### Finding a target shear modulus among crystals that contain carbon

This section records a search among 15 crystals that contain carbon for one with a shear modulus of 163.33 GPa, within 5.00 GPa. Each candidate was calculated in turn with r2SCAN in the unnamed code. The table below lists the formation energy of each candidate, taken from earlier calculations.

| candidate | formation energy (eV/atom) |
|---|---|
| HfTiAsC (P4/mmm) | -0.488 |
| HfTa2SiC4 (P3m1) | -0.154 |
| Hf2TiC3 (P-3m1) | -1.070 |
| Nb4CN3 (P4/mmm) | -1.013 |
| Ta2NbVC2 (P3m1) | -0.626 |
| Ta3NbC4 (I4/mmm) | -0.730 |
| TiSiC2 (P3m1) | -0.289 |
| Zr2AlC (P6_3/mmc) | -0.779 |
| Hf2PC (P-3m1) | -1.039 |
| TaC (zinc blende) | -0.252 |
| Hf2TaC2N (P-3m1) | -1.326 |
| GeC (P3m1) | 0.312 |
| Zr2HfC2N (P3m1) | -1.423 |
| ZrC (rock salt) | -1.066 |
| NbWC (Pmn2_1) | -0.376 |

For crystals that contain carbon, earlier results indicate that a higher formation energy mostly goes with a smaller value of shear modulus, and I chose the candidates with this in mind. A first run for TiSiC2 gives 86.59 GPa. That is too low, so I turned next to a crystal with a lower formation energy: Nb4CN3, whose formation energy is -1.013 eV/atom. It gives 160.81 GPa. This crystal is the one I was looking for.